Reaching a set ionisation energy in BP (wurtzite) by changing the thickness of a film with (10-10) faces

The question is at which thickness of a film with (10-10) faces the ionisation energy of BP (wurtzite) reaches 5.15 eV, within 0.01 eV. We answer it with LDA calculations in GPAW 26.7.0. The crystal structures were relaxed beforehand with r2SCAN, a different method from the one used here. The settings we can actually compute are 8.3, 11, 13.8 and 16.5 Å, and no others.

We start at 11 Å and get 5.22 eV.

Too high, and with a single point the direction is unclear. A second run at 8.3 Å gives 5.34 eV.

The last step moved away from the target. At 13.8 Å, on the opposite side, we get 5.15 eV.

That is within the tolerance, so the search stops here.